**Determination of the thickness of a film with (100) faces at which TiAl2 (Cmmm) attains a prescribed mean nearest-neighbour distance**

At which thickness of a film with (100) faces does the mean nearest-neighbour distance of TiAl2 (Cmmm) come to 2.7493 Å, within 0.0010 Å? Calculations with PBE, carried out in the unnamed code, are used to answer this. The settings for which runs can be made are limited to 3.9, 5.9, 7.9 and 9.8 Å. Values between or beyond these cannot be calculated.

The initial calculation at 7.9 Å yields 2.7538 Å.

The value is too high, but the direction in which to move is not yet known. A second run is therefore made at 3.9 Å, giving 2.7766 Å.

The change was in the wrong direction. A run on the other side, at 9.8 Å, yields 2.7487 Å.

The result agrees with the target of 2.7493 Å within the tolerance, so the search is complete after three runs.